Target: a density of 4.3 g/cm³, within 0.2 g/cm³. Candidates: 11 crystals that contain oxygen. Each is calculated in turn with PBE+D4 in the unnamed code.

The table lists the known mean atomic mass for each candidate.

| candidate | mean atomic mass (u) |
|---|---|
| SiO2 (P4_32_12) | 20.0 |
| TiO2 (I4_1/amd) | 26.6 |
| SnO2 (fluorite) | 50.2 |
| Cu2O (Pn-3m) | 47.7 |
| SnO (P4/nmm) | 67.4 |
| SnO2 (Pa-3) | 50.2 |
| MnO (rock salt) | 35.5 |
| HfO2 (fluorite) | 70.2 |
| SnO (rock salt) | 67.4 |
| SiO2 (I4_122) | 20.0 |
| BaTiO3 (cubic perovskite) | 46.6 |

Among crystals that contain oxygen, a higher mean atomic mass has mostly gone with a higher density in earlier results. The choice follows this trend.

The first candidate is SnO2 (fluorite), with a density of 7.5 g/cm³. That is too high, so the next candidate has a lower mean atomic mass: SiO2 (P4_32_12), at 20.0 u. It gives 2.4 g/cm³. Linear estimate: a mean atomic mass of about 31.3 u. Nearest remaining candidate: MnO, at 35.5 u. Result: 5.5 g/cm³. A straight line through the last two results puts the target at a mean atomic mass of about 29.5 u. TiO2 (I4_1/amd) comes nearest among those left, at 26.6 u, and gives 3.9 g/cm³. The search for 4.3 g/cm³ ends without a match. Results so far and the search rule point to a mean atomic mass between 26.6 u and 35.5 u. None of the remaining candidates lies there. Of all four runs, the one for TiO2 (I4_1/amd) came closest, at 3.9 g/cm³.